Using PBEsol+D3(BJ) in GPAW, the effective hole mass is calculated for candidates from 8 crystals that contain indium in turn until one lies within 0.01 mₑ of 0.20 mₑ. Geometries come from a prior relaxation with r2SCAN. For each candidate, the minimum direct gap from earlier calculations is given below.

| candidate | structure | minimum direct gap (eV) |
|---|---|---|
| AlInCu2Te4 | I-4 | 0.5 |
| Li2AlInTe4 | I-4 | 1.8 |
| AlInAg2Te4 | I-4 | 0.5 |
| AlGa2In3P6 | Cm | 0.9 |
| Al2In6AsP7 | P3m1 | 0.9 |
| ZnIn2SnO6 | R3 | 1.3 |
| LiInTe2 | P3m1 | 1.0 |
| InAlSb2 | P3m1 | 0.3 |

Earlier results for crystals that contain indium show that those with a larger minimum direct gap mostly have a larger effective hole mass. This guides the choice of the next candidate.

LiInTe2 is calculated first and gives 0.38 mₑ.

To bring the value down, AlGa2In3P6 is calculated next, with a smaller minimum direct gap of 0.9 eV. It yields 0.19 mₑ.

This crystal is the one that was looked for, and the search ends here.